I want to know at which biaxial strain in the (0001) plane the mean nearest-neighbour distance of MoP (WC type) reaches 2.423 Å, within 0.002 Å. I answer this with PBEsol calculations in VASP. The available runs cover -2.4, -1.2, 0, +1.2 and +2.4 % and nothing in between.

I start at 0 % and get 2.439 Å. With the value too high, I used what is known from physics: stretching a crystal usually moves its atoms apart. That pointed me to -1.2 %, and the run gave 2.430 Å.

A linear estimate gives about -2.1 %. The nearest available setting is -2.4 %, and there the value is 2.423 Å. This result meets the target within the tolerance, and three runs were enough.